### The volume per atom of Zr2Ge2TeO (P4mm) as a function of pressure

At which pressure does the volume per atom of Zr2Ge2TeO (P4mm) reach 17.6 Å³, within 0.1 Å³? This is answered by calculations with PBE in CP2K 2026.2. The admissible settings are 0, 2.5, 5, 7.5 and 10 GPa, and no values between them are computed.

At 0 GPa, the starting point, the result is 19.1 Å³. The current value is too high, and pressure lowers the volume per atom. Accordingly, 2.5 GPa is chosen next. It gives 18.6 Å³. A linear estimate gives about 7.5 GPa. The next run uses the nearest available setting, 7.5 GPa, and yields 17.9 Å³. The last two results, joined by a straight line, meet the target at about 9.6 GPa. At 10 GPa, the available setting closest to this, the result is 17.6 Å³. This meets the target of 17.6 Å³ within the tolerance. The search is complete.